**Looking through crystals that contain cadmium for a given mean nearest-neighbour distance**

We look among 13 crystals that contain cadmium for one with a mean nearest-neighbour distance of 2.62 Å, within 0.04 Å. The mean nearest-neighbour distance is calculated with MACE-MPA-0 in MACE, one candidate after another.

The known values of the mean atomic mass for all candidates are collected in the table below.

| candidate | structure | mean atomic mass (u) |
|---|---|---|
| Mg8Cd2TeSeS8 | Pm | 44.1 |
| CdSnO3 | R3c | 55.8 |
| Li2Nb2CdO7 | I4/mmm | 35.3 |
| CdNiO2 | Fd-3m | 50.8 |
| GaCd2AgO4 | Aem2 | 58.3 |
| CdCu2SiO4 | P-3m1 | 41.4 |
| Li2CdSn | Heusler | 61.2 |
| CdSnH2O4 | Pm | 37.1 |
| Ce2CdPt2Pb | Cm | 165.0 |
| CdSeO3 | Pnma | 47.9 |
| CdSiO3 | Cm | 37.7 |
| Mg2Cd4Se3S3 | P3m1 | 69.3 |
| CdHgTeSe | R3m | 129.9 |

Earlier results for crystals that contain cadmium show that those with a higher mean atomic mass mostly have a larger mean nearest-neighbour distance. We use this to guide the choice among the candidates. Our first calculation is for CdNiO2, and the result is 2.21 Å. The result lies below the target, and we therefore turn to a crystal with a higher mean atomic mass: Mg2Cd4Se3S3, whose mean atomic mass is 69.3 u. It gives 2.59 Å. Since the result falls within the tolerance, the search ends with this crystal.